# Finding the share of Ge replaced by In at which Ge4S3O (Pm) reaches a wanted maximum gap near the Fermi level

Using VASP 6.6.1 with rev-vdW-DF2, we search for the share of Ge replaced by In at which the maximum gap near the Fermi level of Ge4S3O (Pm) equals 0.917 eV, allowing 0.001 eV. Runs can be performed at 0, 6.25, 12.5 and 25 %, but not at any intermediate setting.

A first run at 0 % gives 0.920 eV. The first run used an end setting of the range and gave a value that is too high, so only settings on one side remain. We therefore continue with 12.5 %, which gives 0.866 eV. We narrow the range between 0 % and 12.5 % with a run at 6.25 %, which gives 0.917 eV. The result falls within the tolerance, and no further runs are needed.

The runs are gathered in the table that follows, in the order they were performed.

<table>
<tr><th>share replaced (%)</th><th>max. gap near the Fermi level (eV)</th></tr>
<tr><td>0</td><td>0.920</td></tr>
<tr><td>12.5</td><td>0.866</td></tr>
<tr><td>6.25</td><td>0.917</td></tr>
</table>